### Identifying a crystal with a prescribed defect formation energy among indium vacancies

Among 11 indium vacancies, one with a defect formation energy of 5.132 eV within 0.300 eV is sought. Candidates are calculated one after the other with MACE-MPA-0 using MACE.

The outward shift of the neighbours of each candidate is known from earlier calculations and is listed in the following table.

```
candidate,crystal structure,defect,mean outward shift of neighbours (Å)
GaIn3N4,P3m1,"In vacancy (site 1 of 6), cell of 47 atoms",0.16
InAs,wurtzite,"In vacancy, +2% biaxial strain in the (0001) plane, cell of 35 atoms",-0.26
Al3In,I4/mmm,"In vacancy, cell of 35 atoms",-0.13
LiLaIn6,P4/mmm,"In vacancy (next to 8 In and 4 La), cell of 31 atoms",-0.01
GaInCuO4,R3m,"In vacancy, cell of 27 atoms",0.23
AlIn5Sb6,Pmm2,"In vacancy (site 3 of 3), cell of 23 atoms",-0.40
ScInCu2O4,P-3m1,"In vacancy, −1% biaxial strain in the (0001) plane, cell of 31 atoms",0.14
ScInCdO4,R3m,"In vacancy, cell of 27 atoms",0.32
MgIn2O4,spinel,"In vacancy, cell of 27 atoms",0.22
GaIn3Sb2As2,P-4m2,"In vacancy (next to 4 As), cell of 31 atoms",-0.29
AlIn2As3,I-4m2,"In vacancy, cell of 29 atoms",-0.34
```

For indium vacancies, previous results suggest that the outward shift of the neighbours and the defect formation energy tend to rise together: those with a larger outward shift of the neighbours mostly have a higher defect formation energy. This serves as a guide in the present search. The first candidate is the In vacancy in Al3In, with a defect formation energy of 0.277 eV. To raise the result, a candidate with a larger outward shift of the neighbours is selected, namely the In vacancy in ScInCdO4 (0.32 Å). It yields 7.273 eV. Drawing a straight line through the two most recent results, the target corresponds to an outward shift of the neighbours of roughly 0.18 Å. Among the candidates left, the In vacancy in GaIn3N4, with 0.16 Å, lies closest, and its calculation gives 5.234 eV. The deviation from the target lies within the tolerance. This crystal is accordingly the one sought, found after three runs.